### The biaxial strain in the (001) plane at which CoNi3Si2Ge2 (Pm) attains a prescribed volume per atom

The aim is to determine the biaxial strain in the (001) plane at which the volume per atom of CoNi3Si2Ge2 (Pm) reaches 12.75 Å³ to within 0.01 Å³. The question is addressed through calculations with PBE in VASP 6.6.1. Runs were possible at -2.25, -1.5, -0.75 and 0 % only, and the discussion below is confined to these settings.

At 0 %, the initial calculation yields a value of 12.84 Å³. At -0.75 %, the calculation gives 12.75 Å³. This setting was selected because the preceding value was too high and because stretching a crystal usually gives it more volume. This lies within the tolerance, and the search therefore ends after two runs.